**Search among crystals of four elements for a target band gap**

Which of 11 crystals of four elements has a band gap of 2.008 eV, within 0.200 eV? The band gap is calculated with HSE06@PBE in GPAW 26.7.0, one candidate at a time. Structural relaxation had been carried out earlier with PBE, not with the method of these calculations.

The table below gives the known mean atomic mass of every candidate.

| candidate | structure | mean atomic mass (u) |
|---|---|---|
| Y4ZrHf3O14 | R-3m | 54.83 |
| Ba3ZnP2S | P4/mmm | 81.63 |
| NbAlCd2S6 | R3 | 53.71 |
| Mg2ZnSi3N6 | Cm | 23.52 |
| Y2Ga9InN12 | P1 | 45.34 |
| Al3Ga3AsP5 | P1 | 43.33 |
| Hf2SiGeO8 | R3m | 48.81 |
| Li2TaNbO6 | C2/c | 38.37 |
| HfSiGeN4 | P2_1/m | 47.89 |
| MgZnCd2Te4 | I-42m | 103.11 |
| YAlSi2O7 | C2/m | 25.82 |

Previous calculations on crystals of four elements show a tendency for the band gap to be smaller when the mean atomic mass is higher, and this informs the selection.

Starting with Hf2SiGeO8, the result is 6.139 eV. As the value is above the target, MgZnCd2Te4 is tried next, having a higher mean atomic mass (103.11 u). It yields 1.818 eV. This matches the target of 2.008 eV within the tolerance, so the search is complete.